Aim: the biaxial strain in the (001) plane that brings the minimum direct gap of YClO (P4/nmm) to 6.81 eV, within 0.02 eV. Method: G0W0@PBEsol in VASP. I took the crystal structures from a previous relaxation with PBEsol. I can run the calculations only at the following settings: -1.5, 0, +1.5 and +3 %.

My first calculation is at 0 %, with a result of 6.69 eV.
The value is too low, but I do not yet know the direction. At +3 %, I obtain 6.96 eV.
From a straight line through the last two results, I expect the target near +1.3 %. At +1.5 %, the nearest setting I can use, the result is 6.81 eV.
That meets the target of 6.81 eV within the tolerance, and the search ends after three runs.